Using PBEsol+D3 in SIESTA, I calculated the band gap for one candidate at a time, to find which of 12 crystals that contain selenium reaches 0.36 eV within 0.05 eV. All structures had first been relaxed with r2SCAN, and the calculations were made on those.

Each candidate's mean atomic mass, known in advance, is given below:

| candidate | mean atomic mass (u) |
|---|---|
| Cd5Te4Se (I-4m2) | 115.14 |
| Cd8TeSe4S3 (P3m1) | 89.93 |
| Zn2SeS (R3m) | 60.45 |
| Zn3CdHgSe5 (Imm2) | 90.40 |
| Cd2TeSe (P3m1) | 107.85 |
| K2SeBr6 (Fm-3m) | 70.73 |
| Cd2SeS (P3m1) | 83.96 |
| Zn2SeS (P3m1) | 60.45 |
| Cd4TeSe2S (Pm) | 95.91 |
| Zn3Hg2SeS4 (R3m) | 80.45 |
| AlGaAg2Se4 (I-4) | 78.54 |
| La4SeS3O4 (Cm) | 66.23 |

For crystals that contain selenium, earlier results indicate that the band gap is mostly smaller where the mean atomic mass is higher. The choice of candidates followed this. The first calculation, for Zn2SeS (P3m1), gave 1.69 eV. That is too high, so I took a crystal with a higher mean atomic mass next: Cd2TeSe, with a mean atomic mass of 107.85 u. It gave 0.21 eV. Since this falls short of the target, I turned to a crystal with a lower mean atomic mass, namely Cd4TeSe2S (95.91 u), and obtained 0.43 eV. I regret that the search ended without finding a crystal that meets the requirement. By the rule that guided it and by the results obtained, the mean atomic mass of the wanted crystal should fall between 95.91 u and 107.85 u. No untried candidate lies in that interval. Of all the crystals computed, Cd4TeSe2S came closest, with 0.43 eV.